## Finding the pressure that sets the volume per atom of LuWAs3 (R-3c)

The question is at which pressure the volume per atom of LuWAs3 (R-3c) reaches 20.339 Å³, within 0.070 Å³. Calculations with PBEsol in VASP 6.6.1 answer it. Runs are available only at 0, 2, 4 and 8 GPa.

Starting at 0 GPa, the calculation gives 20.708 Å³.

So far the result is too high. Because pressure lowers the volume per atom, the search moved to 4 GPa. That run gave 19.943 Å³.

From a straight line through the last two runs, the target lies at about 1.9 GPa. At 2 GPa, the nearest setting, the result is 20.308 Å³.

The search finished after three runs. The last result is within the tolerance.